## Al2NiCu (P2/m): the biaxial strain in the (001) plane at which a target density is reached

For Al2NiCu (P2/m), the biaxial strain in the (001) plane is to be found at which the density comes to 5.684 g/cm³, with a tolerance of 0.007 g/cm³. The runs are done with PET-OMat-S in UPET. No settings other than -1, -0.5, 0, +0.5 and +1 % are accessible for the runs.

A first run at 0 % gives 5.635 g/cm³. Because stretching a crystal usually lowers its density, a value that is too low indicates on which side the next setting should lie. The setting -1 % was taken and yielded 5.703 g/cm³. Linear estimation from the last two runs points to about -0.72 %, so -0.5 % is used as the nearest setting. This yields 5.669 g/cm³. Between the neighbouring settings -1 % and -0.5 % the target of 5.684 g/cm³ is crossed, yet neither result falls within the tolerance. The best result, 5.669 g/cm³, was obtained at -0.5 %. If a straight line is drawn between the two results, 5.684 g/cm³ is reached at about -0.72 %.